### Biaxial strain in the (0001) plane as a handle on the band gap of LuYAl2O6 (P-3m1)

Here's a search for the biaxial strain in the (0001) plane at which LuYAl2O6 (P-3m1) has a band gap of 3.38 eV (tolerance 0.01 eV). All runs are PBE, done in CP2K. We can only run at -1.6, -0.8, 0, +0.8 and +1.6 %, which means the closest match among those is the best we can report.

Starting at 0 %, the result is 3.50 eV.

The value is above the target, but a single run doesn't show the direction. A second run at +1.6 % gives 3.38 eV. That's within the tolerance, so the search is done.